## On the biaxial strain in the (001) plane required for a prescribed density of HfNb2Pb3O9 (Cmmm)

The target is a density of 8.760 g/cm³ for HfNb2Pb3O9 (Cmmm), within 0.030 g/cm³. The corresponding biaxial strain in the (001) plane is located by a sequence of SevenNet-0 calculations in SevenNet. Runs can be performed at -2.4, -1.2, 0, +1.2 and +2.4 % and at no other settings.

The first run, at 0 %, gives 8.902 g/cm³. The current value is too high. It is known that stretching a crystal usually lowers its density. The search therefore moves to +2.4 %, which yields 8.617 g/cm³. A linear estimate from the last two runs gives about +1.2 %. Since +1.2 % is the nearest available setting, it is used next, yielding 8.758 g/cm³. The result is within the tolerance, so the search is complete after three runs.